Which of 12 crystals with the half-Heusler structure has a transverse speed of sound of 3.245 km/s, within 0.060 km/s? The transverse speed of sound is calculated for one candidate at a time. The calculations use WC in GPAW 26.7.0. No calculation is needed for the mean atomic mass. It is known for every candidate, as listed.

```
candidate  mean atomic mass (u)
ScNiSb                     75.1
ZrCoAs                     75.0
ZrNiSn                     89.5
ScPdP                      60.8
ScNiBi                    104.2
HfInAu                    163.4
ScPdAs                     75.4
HfNiSn                    118.6
HfNiGe                    103.3
ZrCoP                      60.4
TiInAu                    119.9
ScNiP                      44.9
```

Earlier results for crystals with the half-Heusler structure show a trend. Those with a higher mean atomic mass mostly have a lower transverse speed of sound. This guides the choice. The first candidate is ZrCoAs. Its transverse speed of sound comes out at 3.379 km/s. The value is too high. The next crystal, ZrNiSn, has a higher mean atomic mass: 89.5 u. It gives 3.156 km/s. A straight line through the last two results puts the target at a mean atomic mass of about 83.7 u. Among the crystals left, ScPdAs comes nearest, at 75.4 u. It gives 2.514 km/s. ScPdAs shows the limits of the guide. Its result is further from the target. The mean atomic mass does not explain everything. The search goes on. Since the value was too low, the next candidate needed a lower mean atomic mass. ScNiSb, at 75.1 u, was run and gave 3.267 km/s. This is the crystal we were looking for.